## Films that contain zinc: selection by electron affinity

Which of 15 films that contain zinc has an electron affinity of 3.905 eV, within 0.050 eV? Candidates are calculated one by one with PBE in VASP.

For each candidate, mean nearest-neighbour distance is already known from earlier calculations:

| candidate | crystal structure | film | mean nearest-neighbour distance (Å) |
|---|---|---|---|
| MgZn5O6(10-10) | P31m | 4.9 Å | 1.916 |
| ZnTe(10-10) | wurtzite | 3.8 Å | 2.606 |
| ZnSiN2(11-20) | P3m1 | 4.6 Å | 1.763 |
| Zn2CdSe3(11-20) | P3m1 | 6.2 Å | 2.470 |
| ZnSb(010) | Pbca | 3.9 Å | 2.586 |
| Zn4CdSe4S(100) | Imm2 | 8.2 Å | 2.409 |
| MgZn3O4(010) | Amm2 | 11.9 Å | 1.931 |
| Mg5ZnO6(100) | C2/m | 19.2 Å | 2.120 |
| MgZnTe2(11-20) | P3m1 | 11.2 Å | 2.682 |
| Zn2TeSe(11-20) | R3m | 4.2 Å | 2.459 |
| CdZnS2(11-20) | P3m1 | 6.0 Å | 2.357 |
| ZnAlInS4(11-20) | R3m | 9.9 Å | 2.347 |
| ZnP2(001) | P2_1/c | 3.7 Å | 2.175 |
| Zn4CdSeS4(11-20) | R3m | 3.9 Å | 2.304 |
| Mg2Zn3O5(100) | C2/m | 6.8 Å | 2.039 |

For films that contain zinc, a larger mean nearest-neighbour distance has mostly gone with a smaller electron affinity in earlier results. That trend steers the selection.

MgZn5O6(10-10) is run first and gives 4.272 eV.

Result too high. Next candidate Mg2Zn3O5(100), mean nearest-neighbour distance 2.039 Å, larger than before. Result 3.891 eV.

Match found after two runs: this is the crystal that was sought.